### Searching films with (11-20) faces for a chosen ionisation energy

Out of 10 films with (11-20) faces, one with an ionisation energy of 4.859 eV is sought, within 0.050 eV. Each candidate is calculated in turn with r2SCAN in VASP 6.6.1. The table below gives the band gap of every candidate, taken from earlier calculations.

\begin{tabular}{lrrr}
\hline
candidate & crystal structure & film & band gap (eV) \\
\hline
Si3C(11-20) & P3m1 & 6.7 Å & 0.359 \\
Ge4SnTe4Se(11-20) & R3m & 8.4 Å & 0.889 \\
AlP(11-20) & wurtzite & 15.4 Å & 2.245 \\
Ga2In3As5(11-20) & R3m & 4.2 Å & 1.848 \\
AgHF2(11-20) & R-3m & 5.5 Å & 2.469 \\
Ge3Sn2Te4Se(11-20) & R3m & 8.5 Å & 0.810 \\
CaZrNi2Sb2(11-20) & R3m & 4.3 Å & 0.534 \\
CdSnPbTe3(11-20) & P3m1 & 4.4 Å & 1.213 \\
ZnCdSeS(11-20) & R3m & 6.0 Å & 2.242 \\
ScInO3(11-20) & R3c & 10.8 Å & 2.546 \\
\hline
\end{tabular}

In films with (11-20) faces, as earlier results show, the ionisation energy mostly rises with the band gap: a larger band gap goes with a higher ionisation energy. This guides the search. The first calculation, for ScInO3(11-20), gives 6.808 eV. The result is above the target. A crystal with a smaller band gap is next, Ge3Sn2Te4Se(11-20) at 0.810 eV, and it gives 4.836 eV. The result meets the target value 4.859 eV. This crystal is the one sought, found after two runs.